## Search of point defects in crystals that contain titanium by substitution energy

Which of 10 point defects in crystals that contain titanium has a substitution energy of 4.03 eV, within 0.10 eV? The substitution energy is calculated for one candidate at a time, with r2SCAN in VASP 6.6.1.

The change in volume per atom of every candidate is known from earlier calculations. Here they are.

```
candidate  crystal structure                      defect  change in volume (%)
Ti8N5                  P-4m2   C-doped, cell of 26 atoms                 0.762
Ti3Al               P6_3/mmc  Ge-doped, cell of 24 atoms                −0.725
TiNbC2                  R-3m   W-doped, cell of 28 atoms                −0.024
TiBe12                I4/mmm  Sc-doped, cell of 52 atoms                 1.339
Zr3TiO8                I-42m  Hf-doped, cell of 48 atoms                −0.272
ZrHfTi2O8                 P2  Nb-doped, cell of 24 atoms                 1.450
Hf2TiCN2                P3m1  Ge-doped, cell of 24 atoms                 5.204
TiMoN2                 P-3m1   P-doped, cell of 36 atoms                 2.999
TiAl                  P4/mmm  In-doped, cell of 32 atoms                 1.103
HfTiN2                P4/mmm   V-doped, cell of 32 atoms                −1.592
```

For point defects in crystals that contain titanium, those with a larger change in volume per atom mostly have a higher substitution energy. This guides the choice.

First candidate: Sc-doped TiBe12. Result: 0.40 eV. Too low. Next is P-doped TiMoN2, whose change in volume per atom is larger (2.999 %). The result is 3.12 eV. This is too low, so we need a larger change in volume per atom. Ge-doped Hf2TiCN2 has 5.204 %. Its result is 4.09 eV. The result meets 4.03 eV. This is the crystal we sought, found after three runs.